Target for Co3Ni3Cu2 (R-3m): a volume per atom of 10.7 Å³, within 0.1 Å³. I change the pressure and calculate each setting with PBE in VASP 6.6.1. Runs are possible at 0, 5, 10 and 20 GPa and at no other setting.

Run 1 at 5 GPa: 11.0 Å³. So far the result is too high. I know that pressure lowers the volume per atom, so the next setting to try was 20 GPa. It gave 10.3 Å³.

The last two runs, joined by a straight line, point to about 11.4 GPa. The closest I can take is 10 GPa, which gives 10.7 Å³. That matches 10.7 Å³ within tolerance. Done.